This part of the data set records a search for the strain along [001] under uniaxial stress that brings the mean nearest-neighbour distance of InCuW2O8 (P2) to 1.891 Å, to within 0.001 Å, using calculations with PET-OMAD-S+D3(BJ) in UPET 0.3.1. The settings available for runs are -2, -1, 0, +1 and +2 %, and each run uses exactly one of them.

At 0 %, the starting point, the calculation yields 1.894 Å. The result up to here was too high. Given that stretching a crystal usually moves its atoms apart, the appropriate next setting was -2 %, and it gave 1.888 Å. A straight line through the last two runs reaches the target at about -1.0 %. The nearest available setting is -1 %, and the run there gives 1.891 Å. This meets the target of 1.891 Å within the tolerance, and the search stopped after three runs in total.